SiGe5 (I-4m2): reaching a target volume per atom by varying the pressure

The volume per atom of SiGe5 (I-4m2) depends on the pressure. We look for the pressure that gives 20.53 Å³, within 0.06 Å³. For this we run LDA calculations in CP2K. Settings in between cannot be run. The allowed settings are 0, 1.5, 3 and 4.5 GPa.

A first run at 0 GPa gives 21.40 Å³. So far the result is too high. Since pressure lowers the volume per atom, we move to 1.5 GPa. The result is 21.01 Å³. A straight line through the last two runs reaches the target at about 3.3 GPa. The nearest available setting is 3 GPa. It gives 20.65 Å³. The direction was right, but the step was too small. The next run is at 4.5 GPa. The result is 20.33 Å³. The settings 3 GPa and 4.5 GPa sit next to each other, and 20.53 Å³ lies between their results. The tolerance is not met by either. The nearest result is 20.65 Å³, from 3 GPa. A straight line through both results crosses 20.53 Å³ at about 3.6 GPa.